# TiRu (CsCl type): adjusting pressure to obtain a required Fermi velocity

The aim is to find the pressure at which TiRu (CsCl type) attains a Fermi velocity of 6.506 ×10⁵ m/s (tolerance 0.009 ×10⁵ m/s). Calculations with PBE in Quantum ESPRESSO are used to answer this. Calculations are available only at the following settings: 0, 1.5, 3 and 4.5 GPa.

A first calculation is made at 0 GPa, with the result 6.329 ×10⁵ m/s.

An extreme setting was used for the first run, and the resulting value fell short of the target. The remaining settings all lie on one side of it. Of these, 3 GPa came next and gave 6.450 ×10⁵ m/s.

A straight line through the last two runs reaches the target at about 4.4 GPa. The nearest available setting, 4.5 GPa, gives 6.506 ×10⁵ m/s.

The value is sufficiently close to the target of 6.506 ×10⁵ m/s, and the search is complete after three runs.